The task is to find one of 9 crystals of space group P3m1 whose Debye temperature is 520.5 K, within 10.0 K. The Debye temperature is obtained from calculations with MACE-MPA-0 in MACE 0.3.16, made for a single candidate at a time. What is known in advance is the mean atomic mass of each candidate, set out below.

```
candidate    mean atomic mass (u)
ZnCd2Se3                     87.9
AlGa5Sb3As3                  80.5
TaCrWN3                      76.5
Al2PN                        24.7
AlGa3In4N8                   50.5
TaVMo                       109.3
Ta4PtSnC4                   108.6
Mn3Co5                       57.4
Al2InSb3                     89.0
```

Earlier results for crystals of space group P3m1 show that those with a higher mean atomic mass mostly have a lower Debye temperature. This guides the choice among the candidates.

We begin with AlGa5Sb3As3, for which the calculation gives 260.6 K. This is too low, so a crystal with a lower mean atomic mass comes next: Al2PN, whose mean atomic mass is 24.7 u. It gives 602.2 K. This is too high, so a crystal with a higher mean atomic mass comes next: AlGa3In4N8, whose mean atomic mass is 50.5 u. It gives 440.7 K. Taken together, the results so far and the rule that guided the search place the wanted crystal at a mean atomic mass between 24.7 u and 50.5 u. None of the candidates not yet computed falls within that interval, so the search ends here without a match. The closest result was that of AlGa3In4N8, at 440.7 K.